In this protocol the maximum zone-centre phonon frequency without LO shift of 14 crystals that contain tungsten is calculated one crystal after the other with PET-OMat-S in UPET 0.3.1 until one of them reaches 1105.93 cm⁻¹ within 20.00 cm⁻¹. The starting point is the mean nearest-neighbour distance of the candidates, taken from earlier calculations and given in the following table.

| candidate | structure | mean nearest-neighbour distance (Å) |
|---|---|---|
| AlCo6W | P-6m2 | 2.493 |
| NiPtW2 | Pmmm | 2.626 |
| Cr2W3N5 | P-6m2 | 2.122 |
| NbW2Mo | Pmmm | 2.773 |
| NbPdW2Si5 | Cm | 2.611 |
| AgW4 | I4/mmm | 2.727 |
| TaW3CN3 | P3m1 | 2.183 |
| NbWCN | Pmm2 | 2.214 |
| Nb2IrWO8 | Cmm2 | 2.027 |
| Hf2WSiO8 | R3m | 1.808 |
| Fe4W | I4/m | 2.452 |
| NbV2WSi8 | Pmmm | 2.576 |
| ZrHfWMo3 | R3m | 2.838 |
| Hf3WO8 | P2/m | 2.084 |

Since earlier results for crystals that contain tungsten show a lower maximum zone-centre phonon frequency without LO shift mostly accompanying a larger mean nearest-neighbour distance, this relation serves as a guide in the search.

As the first candidate we take NbPdW2Si5. Its maximum zone-centre phonon frequency without LO shift comes out at 400.90 cm⁻¹.

To raise the value toward the target, a crystal with a smaller mean nearest-neighbour distance is chosen next: Hf2WSiO8, at 1.808 Å, which gives 1095.97 cm⁻¹.

With this value inside the tolerance, the crystal sought has been found, and the search ends after two runs.